Search over biaxial strain in the (0001) plane for a target volume per atom of Ti4FeCuIr2 (R-3m)

Which biaxial strain in the (0001) plane gives Ti4FeCuIr2 (R-3m) a volume per atom of 14.41 Å³, to within 0.02 Å³? This is determined by calculations with PET-OMat-S in UPET 0.3.1. The choice of setting is restricted to -2.25, -1.5, -0.75 and 0 %.

The search begins at 0 %, which gives 14.52 Å³.

The current value is too high. Since stretching a crystal usually gives it more volume, the next run uses −0.75 %, which gives 14.40 Å³.

This matches the target within tolerance. Two runs in total.